## Which of the crystals that contain gallium has the volume per atom I was after

The question is which of 11 crystals that contain gallium has a volume per atom of 13.246 Å³, within 0.600 Å³. I calculated the volume per atom one candidate at a time with PET-MAD-S 1.6+D3(BJ) in UPET 0.3.1. The mean atomic mass is already known for every candidate, as listed below.

```
candidate,mean atomic mass (u)
GaS (P-6m2),51
GaSe (P6_3/mmc),74
Ga3InO6 (R3),42
GaInSb2 (P3m1),107
Ga3AlN4 (Cm),37
AlGa2B3P6 (Cm),32
GaS (R-3m),51
Ga3SbAsP (Cm),73
AlGa2BP4 (Cm),38
AlGaAg2S4 (I-4),55
GaH4NF4 (I4/mcm),16
```

Earlier results for crystals that contain gallium suggest that the volume per atom is mostly larger when the mean atomic mass is higher. That guided my choice.

The first run, on GaS (R-3m), gives 21.367 Å³. Since the value is too high, the next choice is GaH4NF4, whose mean atomic mass is lower at 16 u. The result is 8.641 Å³. Fitting a straight line to the last two results, the target should be at a mean atomic mass of roughly 29 u. The closest remaining candidate is AlGa2B3P6 (32 u), which gives 15.563 Å³. After three runs, I have to stop here without a match. Going by the results so far and the rule I used to choose candidates, the crystal I'm after should have a mean atomic mass between 16 u and 32 u, but none of the candidates I haven't tried yet falls in that range. The closest I got was 15.563 Å³ for AlGa2B3P6.